Calculations with SevenNet-l3i5 in SevenNet 0.13.0 are used to search 10 crystals of space group Im-3m for one whose elastic constant C44 comes to 123 GPa, allowing a deviation of 3 GPa, with one candidate calculated at a time. The table below gives the formation energy of the candidates, taken from earlier calculations.

```
candidate,formation energy (eV/atom)
Ni3Ru5,0.237
Ti3Ru5,-0.481
Cu3Ru5,0.399
Rh3Ru5,0.208
Fe5Mo3,0.056
Zr4Ni7Ge6,-0.695
Ni7Ru,0.125
Ti3Ni5,-0.346
Al7Pd3,-0.588
Ti3Co5,-0.368
```

Previous results for crystals of space group Im-3m suggest a common trend: where the formation energy is higher, the elastic constant C44 is mostly higher as well, and the search draws on this. Starting with Ti3Co5, the calculation gives an elastic constant C44 of 63 GPa. The result is too low, so a candidate with a higher formation energy is needed, and Rh3Ru5, at 0.208 eV/atom, gives 146 GPa. A straight line through the last two results puts the target at a formation energy of about 0.048 eV/atom. Among the remaining candidates, Fe5Mo3 comes nearest, with 0.056 eV/atom, and it gives 123 GPa. This crystal thus meets the target of 123 GPa, which concludes the search.